**Reaching a target density in GePb3S4 (P4/mmm) by varying the pressure**

We want the pressure at which GePb3S4 (P4/mmm) has a density of 6.93 g/cm³. A deviation of up to 0.02 g/cm³ is acceptable. The calculations use PBE in GPAW. Only the settings 0, 1, 2 and 3 GPa are open to us.

At 0 GPa, the first run yields 6.69 g/cm³.

At this point the value is too low. A known fact helps here: pressure raises the density. It points the search toward 2 GPa. The value for 2 GPa is 6.93 g/cm³.

This falls within the tolerance. No further runs are needed.